**Matching a wanted density within a set of crystals of space group P4mm**

The target is a density of 7.277 g/cm³, within 0.100 g/cm³, and the candidates are 12 crystals of space group P4mm. Calculations with LAK in VASP 6.6.1 are run for one of them at a time. We already know the mean atomic mass of all candidates, as follows.

```
candidate,mean atomic mass (u)
CaLi2ZrAs4,55.61
Ni2Ru2SiGe,70.04
IrRuSiGe,98.50
ZrTaV2Ge2,86.55
PbTiO3,60.61
Cu4SbAs,75.14
SrZrO3,45.37
ZrTiPb2O6,64.95
NiRuSiGe,65.12
Ti2SiPbO6,42.70
TiPbSe3,98.40
TiNbCr2N2,45.46
```

In earlier results for crystals of space group P4mm, the mean atomic mass and the density mostly rise together: a higher mean atomic mass tends to come with a higher density. This informs which candidate we take.

1. The first candidate is ZrTaV2Ge2, and its density comes out as 8.697 g/cm³.
2. Too high. The next candidate, Cu4SbAs, has a lower mean atomic mass of 75.14 u and gives 7.783 g/cm³.
3. If we draw a straight line through the last two results, the target falls at a mean atomic mass of roughly 68.82 u. The closest candidate left is Ni2Ru2SiGe, at 70.04 u, which yields 8.774 g/cm³.
4. Ni2Ru2SiGe did not behave as the rule of thumb predicts, since its result moved away from the target. So the mean atomic mass is not everything, and we continue. Since the value is too high, we pick a candidate with a lower mean atomic mass. That is CaLi2ZrAs4, at 55.61 u, which yields 4.712 g/cm³.
5. From a linear estimate based on the last two results, the target lies at a mean atomic mass of about 64.72 u. The nearest remaining candidate, ZrTiPb2O6 with 64.95 u, gives 7.602 g/cm³.
6. That is too high, so we turn to a crystal with a lower mean atomic mass: PbTiO3, whose mean atomic mass is 60.61 u. It gives 7.306 g/cm³.

With this crystal the target of 7.277 g/cm³ is met, and the search ends after six runs.